### Determination of the strain along [100] under uniaxial stress at which Hg6Si2O7 (C2/m) attains a specified band gap

At which strain along [100] under uniaxial stress does the band gap of Hg6Si2O7 (C2/m) come to 1.42 eV, to within 0.01 eV? This is answered here by PBE+D3(BJ) calculations using VASP. No settings other than -1.6, -0.8, 0, +0.8 and +1.6 % are available for runs.

The first run, at 0 %, gives 1.32 eV. The value is below the target, and the direction of change is not yet known, so -1.6 % is tried next. It gives 1.42 eV. Agreement with the target within the tolerance is reached, and the search is closed, two runs having been made.